Candidates: 12 crystals of space group P2_1 that contain oxygen. Target band gap: 2.45 eV, within 0.20 eV. Method: PBEsol in VASP, one candidate at a time. Each candidate's mean atomic mass is listed below. No calculation is needed for it.

```
candidate,mean atomic mass (u)
ScNbO4,34
SiCO4,17
HfWO4,71
LaNbO4,49
CaLiGeHO4,23
NbAlO4,31
SiGeP2O,36
Cd3Te3O10,55
NbInTe2O2,82
NbInS2O2,51
AlGaO3,29
AlPO4,20
```

For crystals of space group P2_1 that contain oxygen, mean atomic mass and band gap tend to move in opposite directions. Earlier results show a higher mean atomic mass mostly paired with a smaller band gap. This steers the choice.

Candidate one is CaLiGeHO4. Result: 3.90 eV. The value lies above the target. A candidate with a higher mean atomic mass is needed. SiGeP2O, at 36 u, gives 0.99 eV. The linear estimate calls for a mean atomic mass near 29 u. The closest remaining candidate is AlGaO3, with 29 u. The result is 3.31 eV. A straight line through the last two results puts the target at a mean atomic mass of about 32 u. Of the remaining candidates, NbAlO4 comes nearest, at 31 u. It gives 2.56 eV. NbAlO4 gives 2.56 eV. This meets the target, after four runs.